Which of 15 crystals that contain phosphorus has a band gap of 1.434 eV, to within 0.060 eV? To answer this, the band gap is calculated candidate by candidate with LDA, using CP2K 2026.2. Earlier calculations provide the formation energy for every candidate, and these values are collected in the table below.

```
candidate        structure  formation energy (eV/atom)
BP             zinc blende                      -0.477
AlBP2                  R3m                      -0.253
AlP            zinc blende                      -0.639
AlGa2In2AsP4            Cm                      -0.352
In4B2As3P3              Cm                      -0.025
GaTlAsP               Pmm2                      -0.066
Ga3InAsP3             P3m1                      -0.315
CoCuP4                 P-1                      -0.284
Ti2P4Te              P-6m2                       0.061
BiPO4                 Cmcm                      -2.095
Ga4In2SbAs3P2           P1                      -0.266
ZnSiP2               I-42d                      -0.335
Al2Ga2SbP3              Pm                      -0.410
B4SbAsP2              Pmm2                      -0.074
MgCdPb2P4              I-4                      -0.014
```

The choice of candidate follows a trend seen in earlier results for crystals that contain phosphorus: where the formation energy is higher, the band gap is mostly smaller.

For ZnSiP2, with which the search opens, the result is 1.161 eV. To raise the value toward the target, a crystal with a lower formation energy is chosen next: BP, at -0.477 eV/atom, which gives 1.219 eV. Because the last result is too low, we move to AlP, whose formation energy of -0.639 eV/atom is lower. The calculation yields 1.458 eV. With this value inside the tolerance, the crystal sought has been found, and the search ends after three runs.